Choosing the biaxial strain in the (0001) plane that gives WMoS4 (P-6m2) a wanted mean nearest-neighbour distance

The question is at which biaxial strain in the (0001) plane the mean nearest-neighbour distance of WMoS4 (P-6m2) reaches 2.416 Å, within 0.001 Å. Calculations with r2SCAN+rVV10 in the unnamed plane-wave code answer it. We can run calculations at the following settings only: 0, +0.5, +1 and +1.5 %.

A first calculation at 0 % yields 2.405 Å. The last value was too low. It is known that stretching a crystal usually moves its atoms apart. We therefore try +0.5 %. With this setting the result is 2.409 Å. A linear estimate from the last two runs puts the target near +1.38 %. The closest setting that can be used is +1.5 %. The run there gives 2.416 Å. This value is close enough to 2.416 Å. The search ends after three runs.

The following table collects every run described so far. The rows follow the order of the calculations.

| strain (%) | mean nearest-neighbour distance (Å) |
|---|---|
| 0 | 2.405 |
| 0.5 | 2.409 |
| 1.5 | 2.416 |